### Selecting among crystals that contain zirconium by bulk modulus

Among 12 crystals that contain zirconium, the one with a bulk modulus of 278.0 GPa, within 5.0 GPa, was sought by calculating one candidate after another with r2SCAN in GPAW. The following table gathers the mean nearest-neighbour distance of the candidates, taken from earlier calculations.

```
candidate	structure	mean nearest-neighbour distance (Å)
ZrCoAs	half-Heusler	2.51
ZrZn3	Cu3Au type	2.85
ZrHf	WC type	3.16
ZrRu	CsCl type	2.82
ZrCoP	half-Heusler	2.46
ZrTaC2	P4/mmm	2.28
ZrC	rock salt	2.35
ZrZn	CsCl type	2.88
ZrZn2	cubic Laves	2.75
ZrAl	P4/mmm	2.99
ZrAlCu2	Heusler	2.69
ZrHf	R-3m	3.19
```

For crystals that contain zirconium, previous results indicate that the bulk modulus is mostly lower when the mean nearest-neighbour distance is larger, and the search made use of this.

ZrHf (WC type) is taken first, and its bulk modulus comes to 103.5 GPa.

Being too low, the result leads to ZrTaC2, a candidate with a smaller mean nearest-neighbour distance of 2.28 Å. Its calculation gives 280.6 GPa.

That matches 278.0 GPa within the tolerance, so this crystal is the one being looked for.